This entry determines the share of N replaced by C at which the gap between filled and empty levels of Ge3N4 (I-43d) reaches 1.802 eV, within 0.060 eV, using r2SCAN+D3(BJ) calculations in the unnamed plane-wave code. Of all possible settings, only 0, 3.12, 6.25 and 12.5 % are covered by calculations.

The first run, at 12.5 %, gives 0.837 eV. Too low a value at the very first setting, which lies at one end of the range, leaves settings on one side only. Of these, 3.12 % is tried next and gives 1.763 eV. With that, the result lies within the tolerance, and the search stops after two runs.